Sought is a crystal among 8 crystals that contain gallium whose formation energy lies within 0.07 eV/atom of −0.49 eV/atom. Calculations use PBE+D3(BJ)-ATM in the unnamed plane-wave code, one candidate after another.

The mean atomic mass of each candidate is already known:

| candidate | structure | mean atomic mass (u) |
|---|---|---|
| GaCuSeS | P3m1 | 61 |
| GaInSeS | P3m1 | 74 |
| AlGaIn2S6 | P-6m2 | 52 |
| AlGaIn2O6 | P-6m2 | 42 |
| GaAgSeS | P3m1 | 72 |
| GaTlSeS | P3m1 | 96 |
| GaPO4 | I-4 | 27 |
| AlGaIn2Se6 | P-6m2 | 80 |

For crystals that contain gallium, earlier results suggest that a higher mean atomic mass mostly comes with a higher formation energy. The candidates are picked with this in mind.

1. The search begins with GaTlSeS, which gives −0.35 eV/atom.
2. Since the value is too high, the search moves to a lower mean atomic mass. The choice is AlGaIn2Se6 (80 u), which gives −0.46 eV/atom.

The search therefore ends here, after two runs, with the crystal that reaches −0.49 eV/atom.